Task: among 13 crystals of space group Amm2 that contain phosphorus, find one with a shear modulus of 16.2 GPa, within 4.0 GPa. I compute one candidate at a time, using PET-OMat-S in UPET. Known formation energies of the candidates, from earlier calculations:

\begin{tabular}{lr}
\hline
candidate & formation energy (eV/atom) \\
\hline
In4Sb3P & -0.107 \\
Ti3Mn3InP & -0.259 \\
Al2GaIn5P8 & -0.342 \\
Mn3CoNi2P3 & -0.598 \\
TaCr2WP4 & -0.523 \\
In4SbAsP2 & -0.167 \\
GaIn3P4 & -0.258 \\
In4SbAs2P & -0.174 \\
Al4SbAs2P & -0.388 \\
TaRe2WP4 & -0.413 \\
Ga4SbAs2P & -0.264 \\
Al2B2AsP3 & -0.201 \\
TaWMo2P4 & -0.657 \\
\hline
\end{tabular}

For crystals of space group Amm2 that contain phosphorus, I know from earlier results that the shear modulus is mostly lower when the formation energy is higher. I pick candidates accordingly.

I begin with TaWMo2P4 and get a shear modulus of 134.8 GPa.

Too high. Moving to a higher formation energy, the next choice is In4SbAsP2 (-0.167 eV/atom), which yields 25.6 GPa.

A linear estimate gives a formation energy of about -0.125 eV/atom. Among the remaining candidates, In4Sb3P is closest with -0.107 eV/atom. It gives 18.9 GPa.

So this is the one, and I stop here.